Setting the volume per atom of CaF2 (fluorite) by adjusting the biaxial strain in the plane normal to [001]

The task is to find the biaxial strain in the plane normal to [001] at which CaF2 (fluorite) has a volume per atom of 13.16 Å³, to within 0.05 Å³. The volume per atom is calculated with PBEsol in the unnamed plane-wave code. Keep in mind that the crystal can be computed at -1.45, 0, +0.62 and +2.25 % only.

A first run is made at 0 %, and it gives 13.27 Å³. The value so far is too high. Since stretching a crystal usually gives it more volume, the next setting to try is -1.45 %, which gives 13.00 Å³. Between the neighbouring settings -1.45 % and 0 % the result passes the target of 13.16 Å³, but neither of them lands within the tolerance. Of the two, 0 % comes closest, giving 13.27 Å³. Drawing a straight line between the two results, the target would be reached at about -0.59 %.